The aim is the share of Zn replaced by Mg at which Zn6TeSe3S2 (Pm) has a band gap of 1.341 eV, to within 0.020 eV. Calculations use r2SCAN in VASP 6.6.1. Only the settings 0, 16.7, 50, 83.3 and 100 % are available for calculation, and no values in between can be run.

A first run at 100 % yields 2.438 eV.

The search began at the limit of the available settings, and the result there was too high. With only one direction left open, the next run took 50 % and returned 1.731 eV.

The last two runs, joined by a straight line, point to about 22 %. At 16.7 %, the nearest available setting, the result is 1.368 eV.

The result moved the right way, though not far enough. At 0 %, the next run gives 1.328 eV.

That result is within the tolerance, and the search stops after four runs.

Between the runs, interpolation puts exactly 1.341 eV at about 5.4 %.